Among 9 crystals of space group Pm, we search for one with a formation energy of -1.7693 eV/atom, within 0.0500 eV/atom. Candidates are calculated one at a time with PBEsol in Quantum ESPRESSO 7.5.

The table lists the known mean atomic mass of every candidate.

| candidate | mean atomic mass (u) |
|---|---|
| AlGa7As5P3 | 61.41 |
| Mn5Ni4Pt3 | 91.23 |
| CsRbGe2Cl6 | 57.63 |
| GaIn3As2N2 | 74.01 |
| AlGa7Sb3As5 | 78.43 |
| Al6SbAsP4 | 40.21 |
| CoPdPt2Si4 | 83.48 |
| TiTaWN3 | 75.78 |
| Y3Sc6GaN10 | 37.31 |

The choice is guided by earlier results for crystals of space group Pm: where the mean atomic mass is higher, the formation energy is mostly higher as well.

AlGa7Sb3As5 comes first and gives -0.2289 eV/atom.

The value is above the target. A candidate with a lower mean atomic mass, Al6SbAsP4 at 40.21 u, gives -0.4445 eV/atom.

Since the value exceeds the target, Y3Sc6GaN10 follows, with a lower mean atomic mass (37.31 u) and a result of -1.7720 eV/atom.

This is within tolerance of the target, -1.7693 eV/atom, so this crystal is the one sought. The search took three runs.